Finding a target formation energy among crystals of space group R3m that contain nitrogen

The aim is to find, among 9 crystals of space group R3m that contain nitrogen, one with a formation energy of -0.921 eV/atom, to within 0.060 eV/atom. Candidates are calculated one after another with PBE, using Quantum ESPRESSO 7.5.

From previous calculations, the mean nearest-neighbour distances of the candidates are:

```
candidate,mean nearest-neighbour distance (Å)
TaNb2V2N5,2.138
GaIn4N5,2.113
TiWCN,2.134
Hf4N3,2.255
Sc4GaN5,2.068
InBSbN,1.900
Al2GaIn2N5,1.966
Y4GaN5,2.186
Al4Ga4As3PN4,2.070
```

To choose among the candidates, we use what earlier results show for crystals of space group R3m that contain nitrogen: a larger mean nearest-neighbour distance mostly comes with a lower formation energy.

We start with TiWCN. Its formation energy comes out as -0.688 eV/atom. Too high, so a larger mean nearest-neighbour distance is wanted next. Y4GaN5, with 2.186 Å, gives -1.175 eV/atom. A straight line through the last two results puts the target at a mean nearest-neighbour distance of about 2.159 Å. Of the crystals left, TaNb2V2N5 comes nearest, at 2.138 Å, and gives -0.945 eV/atom. So this crystal meets the target -0.921 eV/atom, and no further candidates need to be checked.